Which of 8 crystals of the CsCl type has an entropy at 298 K of 28.6 J/(K·mol of atoms), within 1.0 J/(K·mol of atoms)? To answer this, the candidates are calculated one at a time with PBEsol in Quantum ESPRESSO 7.5.

For each candidate, the known mean atomic mass is listed below.

| candidate | mean atomic mass (u) |
|---|---|
| ScCd | 78.7 |
| LaCd | 125.7 |
| BaCd | 124.9 |
| CsI | 129.9 |
| LaHg | 169.8 |
| YIn | 101.9 |
| BeNi | 33.9 |
| LaZn | 102.1 |

Earlier work on crystals of the CsCl type gives a rule. A higher mean atomic mass mostly means a higher entropy at 298 K. The search follows this rule.

The first calculation is for LaHg. Its entropy at 298 K is 57.4 J/(K·mol of atoms).

This is too high. So the next candidate should have a lower mean atomic mass. It is YIn, with a mean atomic mass of 101.9 u. It gives 44.0 J/(K·mol of atoms).

This lies above the target. A crystal with a lower mean atomic mass is tried next: ScCd, at 78.7 u. The result is 40.1 J/(K·mol of atoms).

Since this is too high, BeNi is chosen next. Its mean atomic mass, 33.9 u, is lower. It gives 18.1 J/(K·mol of atoms).

The search ended without a match. From the results so far and the search rule, the wanted crystal should have a mean atomic mass between 33.9 u and 78.7 u. None of the untried candidates lies in that range. The closest result was that of BeNi, with 18.1 J/(K·mol of atoms).